**Tuning the strain normal to the plane of ZrTiO4 (Pmn2_1) by biaxial strain in the (001) plane**

The aim is to find the biaxial strain in the (001) plane at which the strain normal to the plane of ZrTiO4 (Pmn2_1) reaches 2.105 %, within 0.200 %. Calculations with PBEsol in VASP are used to answer this. Because the runs were restricted to -2, -1, +1 and +2 %, intermediate settings are not considered here.

The first run, at +2 %, gives -3.210 %. As the result is too low and a crystal that is stretched in a plane usually gets thinner across it, the search moves to +1 %. That run gives -1.614 %. Drawing a straight line through the two most recent results puts the target near -1.3 %. The closest setting that can be used, -1 %, yields 1.621 %. Since the last step did not go far enough, the setting is moved further in the same direction, to -2 %, where the result is 2.427 %. The target 2.105 % falls between the results for -2 % and -1 %, which are adjacent settings. Both miss the tolerance. Closest: -2 %, at 2.427 %. A straight line between the two results crosses the target near -1.6 %.